At which pressure does the Young's modulus of CsAu (CsCl type) come to 30.39 GPa, within 0.50 GPa? This is determined from PBEsol calculations carried out in Quantum ESPRESSO. Calculations can be carried out only at 0, 1.5, 3 and 4.5 GPa.

Starting at 0 GPa, the calculation returns 20.94 GPa. The search began at an extreme of the available settings. The value obtained there was too low, which leaves only settings on one side. Of these, 1.5 GPa is taken next and gives 25.35 GPa. A straight line through the last two runs reaches the target at about 3.2 GPa. The nearest available setting, 3 GPa, gives 28.29 GPa. From a linear estimate based on the last two runs, the target lies at about 4.1 GPa. The next run is therefore made at 4.5 GPa, the nearest available setting, and gives 30.62 GPa. The result is within the tolerance, so the search is complete after four runs.